The question addressed here is which biaxial strain in the (001) plane gives Sc3InN4 (C2/m) an effective electron mass of 0.422 mₑ, with a tolerance of 0.004 mₑ. The answer is obtained from LDA calculations in SIESTA. The crystal structures used in these calculations had previously been relaxed with PBE. Runs can be carried out at -3, -2, -1 and 0 % only.

The first run, at 0 %, gives 0.477 mₑ. At the extreme setting used first, the computed value is too high. The remaining settings lie on a single side, and −1 % is taken next. It gives 0.454 mₑ. Fitting a straight line to the two most recent runs gives an estimate of about −2.4 %. The nearest setting that can be used is −2 %, where the result is 0.423 mₑ. This value agrees with the target of 0.422 mₑ within the tolerance, so no further run is required.